Selecting among crystals that contain zinc by band gap

Which of the 10 crystals that contain zinc has a band gap of 2.03 eV? A result within 0.09 eV is accepted, and the band gap is obtained for each candidate separately from HSE06@PBE calculations in GPAW. Prior to these calculations, each crystal structure was relaxed with r2SCAN. The mean atomic mass of each candidate is already known and is listed below.

| candidate | mean atomic mass (u) |
|---|---|
| MgZnO2 (P-4m2) | 30 |
| Zn5SeS4 (Cm) | 53 |
| Zn4SiGeO8 (P3m1) | 35 |
| MgZnCd2Se4 (Imm2) | 79 |
| MgZn3Cd4O8 (Pm) | 50 |
| Zn3Cd3TeS5 (P3m1) | 68 |
| Cs4ZnAsP (R3m) | 100 |
| CaZn2CdO4 (P3m1) | 43 |
| ZnCdGe4O10 (Amm2) | 39 |
| Zn3CdO4 (Pm) | 47 |

Among crystals that contain zinc, a higher mean atomic mass has mostly been found to go with a smaller band gap. The choice of candidates is guided accordingly.

The search is begun with ZnCdGe4O10, for which 3.17 eV is obtained. This is too high, so a crystal with a higher mean atomic mass is taken next: Zn3Cd3TeS5, whose mean atomic mass is 68 u. It gives 1.01 eV. From a linear estimate based on the last two results, the target should be met at a mean atomic mass near 54 u. The closest candidate left is Zn5SeS4, with 53 u, for which 2.97 eV is obtained. On the basis of the results obtained and the rule used to guide the search, the required crystal is expected to have a mean atomic mass between 53 u and 68 u. None of the candidates not yet calculated falls within this interval. The closest value found is that of Zn5SeS4, 2.97 eV, and the search is therefore ended after three runs.